Which biaxial strain in the (0001) plane gives TaMo3Se8 (P-6m2) the mean nearest-neighbour distance we want

At what biaxial strain in the (0001) plane does TaMo3Se8 (P-6m2) reach a mean nearest-neighbour distance of 2.540 Å, to within 0.001 Å? I run PBE+D3(BJ) calculations in VASP to answer that. Keep in mind that the setup allows -1.6, -0.8, 0, +0.8 and +1.6 % and nothing else.

I start at 0 % and get 2.545 Å. At this point the result is too high, and stretching a crystal usually moves its atoms apart. That points to -0.8 %, and the run there gives 2.540 Å. This lies within the tolerance, so I stop the search.